Here we look for a crystal among 10 crystals of space group Cm with a minimum direct gap of 1.66 eV, within 0.04 eV, calculating the minimum direct gap with LDA in PySCF 2.15.1 candidate by candidate. Before these calculations, all structures had been relaxed with r2SCAN+D3(BJ). For every candidate, the mean atomic mass is known in advance. Here it is:

```json
[
  {"candidate": "Sb4Te2Se3S", "mean atomic mass (u)": 101.12},
  {"candidate": "Mo4Se5S3", "mean atomic mass (u)": 72.90},
  {"candidate": "WMoS4", "mean atomic mass (u)": 68.01},
  {"candidate": "Sn4Se5S3", "mean atomic mass (u)": 80.49},
  {"candidate": "Hf2SeS3", "mean atomic mass (u)": 88.69},
  {"candidate": "Bi2Te2Se", "mean atomic mass (u)": 150.43},
  {"candidate": "WMoTeS3", "mean atomic mass (u)": 83.93},
  {"candidate": "Sn2SeS3", "mean atomic mass (u)": 68.76},
  {"candidate": "W2MoS6", "mean atomic mass (u)": 72.89},
  {"candidate": "WSeS", "mean atomic mass (u)": 98.29}
]
```

The choice here is guided by earlier results for crystals of space group Cm, where a higher mean atomic mass has mostly come with a smaller minimum direct gap.

Starting with Sn2SeS3, the calculation gives 1.09 eV.

Too low. Moving to a lower mean atomic mass, the next choice is WMoS4 (68.01 u), which yields 1.66 eV.

The result falls within the tolerance, so this crystal is the answer and no more candidates need checking.